Finding the pressure that gives Si3GeO8 (Immm) a chosen lattice parameter c

Our aim is a lattice parameter c of 6.0200 Å for Si3GeO8 (Immm), within 0.0030 Å, by choosing the pressure. We find the right setting through PBEsol calculations done with VASP 6.6.1. Keep in mind that runs are possible at 0, 2, 4, 6 and 8 GPa and at no other settings.

The first run, at 8 GPa, gives 5.9694 Å. We know that pressure usually shortens the lattice parameters. With the current value too low, this points to 6 GPa as the next setting, and the run there gives 5.9853 Å. A linear estimate from the last two runs points to about 1.6 GPa. The nearest setting we can use is 2 GPa, and it gives 6.0194 Å. This value is close enough to the target, so the search is finished.